Which biaxial strain in the (001) plane gives SrMgF4 (Cmc2_1) the density we want?

At which biaxial strain in the (001) plane does the density of SrMgF4 (Cmc2_1) reach 3.688 g/cm³, within 0.007 g/cm³? We answer this with CHGNet 0.3.0 calculations in the chgnet package. Keep in mind that runs exist for -2, -1, 0, +1 and +2 % only.

The first run, at 0 %, gives 3.732 g/cm³. At this point the result is too high, and stretching a crystal usually lowers its density. The search therefore continues with +1 %, which yields 3.692 g/cm³. The result is within the tolerance, and the search is finished after two runs.